Search over pressure for the target lattice parameter c of WSe2 (P6_3/mmc)

At which pressure does the lattice parameter c of WSe2 (P6_3/mmc) reach 12.4046 Å, within 0.0300 Å? We answer this with PBE+D3(BJ) calculations in GPAW 26.7.0. Only the settings 0, 1.5, 3 and 6 GPa are available for runs.

Starting at 0 GPa, the calculation gives 12.7736 Å.

Because pressure usually shortens the lattice parameters, a result that is too high points to 3 GPa as the next setting. That run gives 12.4162 Å.

This value falls within the tolerance, and the search concludes.